## Finding the strain along [010] under uniaxial stress that gives Si3Ge2SnN8 (Pm) a set density

Question: at which strain along [010] under uniaxial stress does the density of Si3Ge2SnN8 (Pm) reach 4.43 g/cm³, within 0.01 g/cm³? Answered with PBE calculations in VASP 6.6.1. Runs are limited to -2, -1, 0, +1 and +2 %.

The first run, at 0 %, gives 4.49 g/cm³. The value so far is too high. Since stretching a crystal usually lowers its density, the next setting is +2 %, which gives 4.43 g/cm³. That is near enough to 4.43 g/cm³, so the search ends after two runs.